Using MACE-MPA-0 in MACE, we search for the biaxial strain in the (100) plane at which CaYPS (P4/mmm) has a density of 3.46 g/cm³, to within 0.01 g/cm³. Calculations are available only at -2.4, -1.6, -0.8 and 0 %.

Starting at -2.4 %, we obtain 3.58 g/cm³. The value so far is too high. Since stretching a crystal usually lowers its density, the next run used -0.8 %, which gave 3.50 g/cm³. From the last two runs, a linear estimate puts the target at about 0.00 %. The closest available setting is 0 %, which gives 3.46 g/cm³. With this, the search for 3.46 g/cm³ is complete after three runs.